The task is to find the pressure at which Ba2FePbO6 (Fm-3m) has a change in volume per atom of -2.82 %, to within 0.30 %. The change in volume per atom is calculated with PET-OMat-S in UPET 0.3.1. Only the settings 3, 6, 9 and 12 GPa are available for the runs, so the answer has to be one of these.

At 12 GPa, the first calculation gives -8.99 %. Next comes 6 GPa, which gives -5.12 %. It is chosen because the first run, made at the extreme setting, gave a value that was too low, so only settings on the opposite side are left to try.

The linear estimate from the last two runs is about 2.4 GPa. The closest setting we can use is 3 GPa, and there the result is -2.69 %. The search is therefore complete after three runs, with the result within the tolerance.